For Ag (fcc), which biaxial strain in the (110) plane gives a Fermi velocity of 14.66 ×10⁵ m/s, within 0.01 ×10⁵ m/s? We answer this with calculations in the unnamed code, using r2SCAN. Only the settings -1.5, -0.75, 0, +0.75 and +1.5 % are available for calculation.

A first calculation at 0 % yields 14.73 ×10⁵ m/s. This is above the target. With only one result, the direction is not yet known, so a second run at -1.5 % is needed. It yields 14.81 ×10⁵ m/s.

Drawing a straight line through the last two results, we expect the target at about +1.31 %. The nearest setting we can use is +1.5 %. It gives 14.66 ×10⁵ m/s. Since this is close enough to 14.66 ×10⁵ m/s, the search ends at this point.